# Searching among sheets that contain zirconium for a given energy above the bulk

Here we search 11 sheets that contain zirconium for an energy above the bulk of 0.314 J/m², allowing 0.007 J/m² either way. Every calculation is a PET-OMat-S+D3(BJ) run in UPET, made for one candidate before moving on.

The table below gives the mean nearest-neighbour distance of each candidate, taken from earlier calculations.

```
candidate          form  mean nearest-neighbour distance (Å)
ZrHfSeS3       2 layers                                2.562
ZrGeTe4    single layer                                2.745
ZrHf2S6        2 layers                                2.541
ZrSn3S8    single layer                                2.572
ZrSeS          4 layers                                2.601
ZrBrN          2 layers                                2.390
ZrPI           3 layers                                2.697
ZrHf3S8    single layer                                2.543
ZrSnSe2S2      2 layers                                2.596
ZrSe2          4 layers                                2.688
Zr3TiSe8   single layer                                2.559
```

Previous results for sheets that contain zirconium suggest that a larger mean nearest-neighbour distance generally accompanies a higher energy above the bulk. The choice of candidate is guided by this.

The search opens with ZrSeS, which gives 0.439 J/m².

Too high, so a smaller mean nearest-neighbour distance is wanted. We take ZrBrN (2.390 Å), which yields 0.316 J/m².

This is the crystal we were looking for, so the search ends here.